The surface energy is to be calculated with PET-OMat-S in UPET, one crystal at a time, until one of 13 films with (10-10) faces is found with a value of 1.1 J/m², within 0.1 J/m². The table below summarises the mean nearest-neighbour distance for each candidate, taken from earlier calculations.

| candidate | crystal structure | film | mean nearest-neighbour distance (Å) |
|---|---|---|---|
| VP(10-10) | NiAs type | 10.9 Å | 2.35 |
| TaMoN2(10-10) | P-3m1 | 4.9 Å | 2.12 |
| Ni2Ge(10-10) | P6_3/mmc | 6.9 Å | 2.37 |
| AlIr2Si2(10-10) | P-3m1 | 10.7 Å | 2.40 |
| PtRh(10-10) | R-3m | 5.5 Å | 2.63 |
| Ru(10-10) | hcp | 9.3 Å | 2.63 |
| RbC8(10-10) | P6/mmm | 8.6 Å | 1.61 |
| ZnS(10-10) | P6_3mc | 16.7 Å | 2.31 |
| IrSn(10-10) | NiAs type | 10.4 Å | 2.68 |
| TiTa2C3(10-10) | P-3m1 | 10.8 Å | 2.10 |
| FeNi(10-10) | R-3m | 5.7 Å | 2.44 |
| CrGeTe2(10-10) | P-3m1 | 7.2 Å | 2.79 |
| CdSn2Te3(10-10) | P-3m1 | 15.5 Å | 2.99 |

A guide for the search comes from earlier results for films with (10-10) faces. Within this group, a larger mean nearest-neighbour distance mostly goes with a lower surface energy.

CrGeTe2(10-10) is calculated first, and its surface energy is 0.2 J/m².

Since the value is too low, the next crystal should have a smaller mean nearest-neighbour distance. The choice is FeNi(10-10), at 2.44 Å, and it yields 2.3 J/m².

The result lies above the target, which points to a larger mean nearest-neighbour distance. The next candidate is IrSn(10-10), with 2.68 Å, and it gives 1.1 J/m².

With this the search is complete. This crystal meets the target of 1.1 J/m² within the tolerance.